The question is at which share of In replaced by Ga the volume per atom of In4AsP3 (Amm2) comes to 23.0 Å³, within 0.3 Å³. It was answered by calculations with PET-MAD-S 1.6 using UPET. The settings available for the runs are limited to 0, 25, 50, 75 and 100 %.

The first run, at 100 %, gave 20.8 Å³. Since the first run, at the outermost setting, gave too low a value, only one direction was left open. Accordingly, 50 % was examined next, and 23.5 Å³ was obtained. As the target is bracketed by 50 % and 100 %, the next calculation was carried out at 75 %, which gave 22.2 Å³. No setting was found to meet the target. Results for 50 % and 75 %, which are adjacent among the available settings, enclose 23.0 Å³, yet both lie outside the tolerance. Linear interpolation places the target near 60 %. The closest result, 23.5 Å³, was obtained for 50 %.